We searched 11 films that contain gallium for a crystal whose ionisation energy equals 4.734 eV to within 0.040 eV, calculating one candidate at a time with PBEsol in the unnamed plane-wave code.

Previously calculated values of the band gap for the candidates are summarised below.

```
candidate           crystal structure    film  band gap (eV)
AlGaIn2As4(010)                    Cm   6.2 Å            0.3
Al3Ga2SbAs4(11-20)                R3m   8.1 Å            0.9
Al2GaAs2P(11-20)                 P3m1   4.0 Å            1.8
Al2GaIn2As5(11-20)                R3m   4.1 Å            1.6
GaCuO2(11-20)                    R-3m   7.4 Å            0.7
AlGa4InAs6(010)                    Cm  12.2 Å            0.8
Ga3InSbAs3(010)                    Cm   6.2 Å            0.2
Sr2TaGaO6(100)                   I4/m  11.1 Å            3.3
AlGa2In3As3P3(010)                 Cm  18.3 Å            0.8
Ga3Bi2P(100)                     Imm2   8.5 Å            0.6
Ga3SbAsP(11-20)                  P3m1   8.1 Å            0.8
```

The choice was guided by earlier results for films that contain gallium, in which a larger band gap mostly went with a higher ionisation energy. For Ga3SbAsP(11-20), the first crystal calculated, the result was 4.881 eV. Since the value exceeded the target, the next candidate had a smaller band gap. This was Ga3Bi2P(100) (0.6 eV), which gave 4.424 eV. The straight line through the previous two results reached the target at a band gap of about 0.7 eV. Among those left, GaCuO2(11-20) was nearest, at 0.7 eV, and its result was 4.741 eV. This crystal was therefore the one sought, and the search ended.